Screening crystals that contain nickel for a target volume per atom

This search goes through 15 crystals that contain nickel, one at a time, until one shows a volume per atom of 21.49 Å³ within 0.50 Å³. Method: PBE in VASP.

Candidates with their known mean atomic mass:

| candidate | mean atomic mass (u) |
|---|---|
| Co6NiAg6Si2 (Fd-3m) | 74.4 |
| Fe3NiPdPt (Pmm2) | 88.0 |
| Er3NiGe2 (Pnma) | 117.6 |
| Ba5HoNi3Ag3 (Pmc2_1) | 112.6 |
| NiAg2Sn (Heusler) | 98.3 |
| Er4MgNi (F-43m) | 125.3 |
| TbFe3NiC (P6/mmm) | 66.2 |
| Rb4NiAu6Si2 (R-3m) | 126.0 |
| Sm3NiSi2 (Pnma) | 94.3 |
| Co2Ni2Si7Ge (Fmm2) | 42.0 |
| Ni4Si3Sn (R3) | 54.7 |
| AlNiCu (half-Heusler) | 49.7 |
| CoNiRu2 (P4/mmm) | 79.9 |
| Dy6NiSi2Se14 (P3) | 95.5 |
| CoNiCu2 (P2/c) | 61.2 |

For crystals that contain nickel, earlier calculations found a larger volume per atom mostly where the mean atomic mass is higher. The next candidate is picked on that basis.

Starting with AlNiCu: 14.47 Å³. That is below the target, so the next candidate should have a higher mean atomic mass: CoNiRu2, whose mean atomic mass is 79.9 u. It gives 12.49 Å³. The result for CoNiRu2 moved away from the target, against the rule of thumb, so the mean atomic mass is not all that counts. The search goes on. Since the value is too low, Er3NiGe2 is tried next for its higher mean atomic mass of 117.6 u. It gives 21.72 Å³. Found after three runs: this crystal is within the tolerance of the target value.